The target is a volume per atom of 12.15 Å³ for YScTa2O8 (P2), with a tolerance of 0.03 Å³. The biaxial strain in the (001) plane is varied, and each setting is calculated with PBEsol in VASP. Only the values -1.6, -0.8, 0, +0.8 and +1.6 % can be sampled in the calculations.

We start at 0 %. The result is 12.07 Å³. The value is too low at this point. We moved to +1.6 %, since stretching a crystal usually gives it more volume. The new value is 12.31 Å³. The last two runs, joined by a straight line, point to about +0.53 %. At +0.8 %, the nearest available setting, the result is 12.20 Å³. None of the available settings fits. The target of 12.15 Å³ lies between the results of the neighbouring settings 0 % and +0.8 %. Neither is close enough. The best is +0.8 %, which gives 12.20 Å³. By a straight line, the target would be reached at about +0.49 %.